Calculations with PET-MAD-S 1.6 in UPET are used to find the share of Si replaced by As at which the lattice parameter b of Ti3TaSi4 (Pmmm) equals 4.5365 Å within 0.0100 Å. Only the settings 0, 6.25, 12.5 and 25 % are available for calculation, and no values in between can be run.

The first run, at 0 %, gives 4.4013 Å. The search began at the limit of the available settings, and the result there was too low. With only one direction left open, the next run took 12.5 % and returned 4.5356 Å. That result is within the tolerance, and the search stops after two runs.